At which strain along [110] under uniaxial stress does the volume per atom of LaAlGe (I4_1md) reach 23.80 Å³, within 0.02 Å³? Calculations with PET-OMat-S in UPET answer this. Runs could be performed at -0.75, 0, +0.75 and +1.5 % and at no other settings.

Starting at 0 %, the value obtained is 23.67 Å³. The value so far was too low. Since stretching a crystal usually gives it more volume, the next run moved to +0.75 %, which gave 23.79 Å³. The result falls within the tolerance, which concluded the search.